Which of 15 crystals of space group I4/mmm reaches a volume per atom of 11.291 Å³, within 0.500 Å³? To answer this, I computed the volume per atom of one candidate at a time with PBEsol in the unnamed plane-wave code.

The mean atomic mass of each candidate is already known and is listed in the table below.

| candidate | mean atomic mass (u) |
|---|---|
| CaCu2P2 | 46 |
| K2MgH4 | 15 |
| DyNi2Si2 | 67 |
| Ge2BC2 | 36 |
| TaAl2Ru | 84 |
| Hf2Pd | 154 |
| SrVSb2 | 96 |
| ZrCo2Pt2 | 120 |
| Cd4Bi2O | 126 |
| AlAg8 | 99 |
| Zn2Cd3O5 | 55 |
| Fe2Ni5Pd | 64 |
| Hf2Pb3O7 | 91 |
| YAg2P2 | 73 |
| Ti3Pd2 | 71 |

I chose candidates using a trend seen in earlier results for crystals of space group I4/mmm: those with a higher mean atomic mass mostly also have a larger volume per atom.

I began with Hf2Pb3O7 and found a volume per atom of 14.742 Å³. Since the result is above the target, the next candidate was Zn2Cd3O5, with a lower mean atomic mass of 55 u. This gave 11.762 Å³. This crystal is therefore the one I was looking for.